Target: density of 4.439 g/cm³ for CaSnB2O6 (R-3), within 0.020 g/cm³. Setting to vary: pressure. Calculations with optB88-vdW in CP2K. Settings are limited to 0, 3, 6 and 12 GPa. Other values cannot be run.

Run 1, at 0 GPa, gives 4.064 g/cm³. The result is too low. From physics, pressure raises the density. So the search goes to 6 GPa. It gives 4.263 g/cm³. By a straight line through the last two points, the target lies at about 11.3 GPa. The run at 12 GPa, the closest setting available, gives 4.437 g/cm³. The result is within the tolerance. The search is finished after three runs.